For ZnS (wurtzite), the uniaxial strain along z is sought at which the band gap comes to 1.91 eV (within 0.01 eV). The runs use PBEsol in the unnamed code. Runs are possible only at the following settings: 0, +0.6, +1.2, +1.8, +2.4 and +3 %.

First run: 0 %, giving 2.15 eV. Since the first run sat at one end of the range and came out too high, only the settings on the opposite side are left. +1.8 % is next and gives 2.02 eV.

A linear estimate from the last two runs gives about +3.32 %. The next run uses the nearest setting, +3 %, and gives 1.92 eV. The result is close enough to 1.91 eV, and the search is complete after three runs.